### Finding the pressure that gives MnFe2Co4Ni5 (Pmmm) a chosen lattice parameter c

The question here is which pressure brings the lattice parameter c of MnFe2Co4Ni5 (Pmmm) to 10.31 Å, with a tolerance of 0.01 Å. The runs were done with PBEsol in VASP. Only the settings 0, 4, 8 and 12 GPa are available for runs.

The first run, at 0 GPa, gives 10.37 Å. Because pressure usually shortens the lattice parameters, a value that is too high calls for 4 GPa next. This run gives 10.31 Å. That is within the tolerance, which ends the search after two runs.